Among 13 elemental crystals, we look for a Drude plasma energy of 8.7 eV, within 0.2 eV. Calculations with PBEsol in FLEUR handle one candidate at a time. The atomic positions and cells come from an earlier relaxation with PBE.

The Fermi velocity of every candidate is known from previous calculations. Here they are.

| candidate | mean Fermi velocity (×10⁵ m/s) |
|---|---|
| V (bcc) | 3.901 |
| Mo (bcc) | 7.838 |
| Ba (fcc) | 2.410 |
| La (fcc) | 3.930 |
| Zr (fcc) | 4.789 |
| Nb (bcc) | 5.535 |
| Pd (fcc) | 2.774 |
| Ag (fcc) | 13.864 |
| Fe (bcc) | 3.925 |
| Zr (hcp) | 3.239 |
| Rh (fcc) | 5.913 |
| Li (bcc) | 8.387 |
| Au (fcc) | 13.139 |

Among elemental crystals, a higher Fermi velocity usually goes with a higher Drude plasma energy. The search uses this as a guide.

The first candidate is Zr (hcp). Its Drude plasma energy comes out at 4.0 eV. This is below the target. A candidate with a higher Fermi velocity should help, and Au has one, at 13.139 ×10⁵ m/s. Its result is 8.6 eV. This crystal is the one the search was looking for.